The task is to determine at which biaxial strain in the (001) plane the in-plane stress of Al4CuRu (P4/nmm) comes to -1.3 GPa within 0.3 GPa. Each run is a PW91 calculation in VASP. Only the settings -2, -1, +1 and +2 % are open to calculation, so the search proceeds over this list alone.

The first run, at +2 %, gives 3.3 GPa. At this stage the value is too high. It is known that more stretching needs more tensile stress, and so the setting +1 % should bring the value closer to the target. The run gives 1.6 GPa. The straight line through the two latest runs meets the target at about -0.7 %. Taking the nearest available setting, -1 %, we find -1.4 GPa. This is within the tolerance of the target, so the search ends here.